This search aims to find the strain along [010] under uniaxial stress at which Ba2SrTi3O9 (Cmmm) attains a mean nearest-neighbour distance of 2.135 Å, to within 0.002 Å, using rigid-ion Morse calculations in LAMMPS 22 Jul 2025. Runs were possible at -3.6, -2.4, -1.2 and 0 % and at no other settings, which limits the question to these points.

The search opens with a run at −2.4 %, which gives 2.123 Å. The value so far was too low. Because stretching a crystal usually moves its atoms apart, the next run used 0 %, which gave 2.146 Å. From the last two runs, a linear estimate puts the target at roughly −1.1 %. At −1.2 %, the closest setting available, the result is 2.135 Å. The result falls within the tolerance, which ends the search after three runs.

All of these runs are collected in the following table in the order in which they were carried out.

```
strain (%)  mean nearest-neighbour distance (Å)
−2.4                                      2.123
0                                         2.146
−1.2                                      2.135
```